We look for the biaxial strain in the (001) plane at which the mean nearest-neighbour distance of Si (diamond) reaches 2.3862 Å within 0.0020 Å, and answer this with SevenNet-0 calculations in SevenNet. The available settings are -1.2, 0, +1.2 and +2.4 %, and no others.

At 0 %, the first run yields 2.3656 Å. The current result is too low. It is known that stretching a crystal usually moves its atoms apart. The search accordingly steps to +2.4 %, where the value becomes 2.3871 Å. With this value inside the tolerance, no further run is needed.